Y3Si6N11 (P4bm): adjusting pressure to reach a given change in volume per atom

We looked for the pressure that brings the change in volume per atom of Y3Si6N11 (P4bm) to −5.4 % (tolerance 0.3 %), calculating with MACE-MPA-0+D3(BJ) in MACE 0.3.16. The settings open to us are limited to 3, 6, 9 and 12 GPa.

At 3 GPa the result is −1.9 %. Starting from an extreme setting gave a value above the target. That leaves only the settings on one side, and 6 GPa comes next, at −3.7 %. From the last two runs, a linear estimate gives roughly 8.8 GPa. The run at 9 GPa, the closest available, yields −5.4 %. That is within the tolerance of the target, so the search stops here.